## Finding a crystal with a set formation energy among crystals that contain nickel

Out of 12 crystals that contain nickel, we want the one with a formation energy of -0.2875 eV/atom within 0.0200 eV/atom. The formation energy comes from PBE calculations in GPAW, done candidate by candidate.

Each candidate's mean atomic mass is known in advance and given below.

```
candidate    structure  mean atomic mass (u)
FeNiB             Amm2                  41.8
MnFeCoNi9         P4mm                  58.2
Al2Ni             C2/c                  37.6
NiAg           WC type                  83.3
Al5NiCu4          C2/m                  44.8
Ni2SiGe         P2_1/m                  54.5
Fe2Co2NiPd3       P2/m                  75.9
CeNi4Si           Cmmm                  67.2
Co2NiSi6          Cmmm                  38.3
AlNi           WC type                  42.8
NiPd2RuSi8          Cm                  49.8
MnNiRhGe         F-43m                  72.3
```

Earlier results for crystals that contain nickel show that those with a higher mean atomic mass mostly have a higher formation energy. We use this to guide the choice among the candidates.

1. First up is MnFeCoNi9, with a result of -0.0629 eV/atom.
2. The result is above the target. We move to a lower mean atomic mass and pick AlNi (42.8 u), which gives -0.4682 eV/atom.
3. The linear estimate says a mean atomic mass of about 49.7 u. We pick NiPd2RuSi8, whose mean atomic mass of 49.8 u is the closest available, and obtain -0.2777 eV/atom.

That is close enough to -0.2875 eV/atom, and this crystal is the one we were after.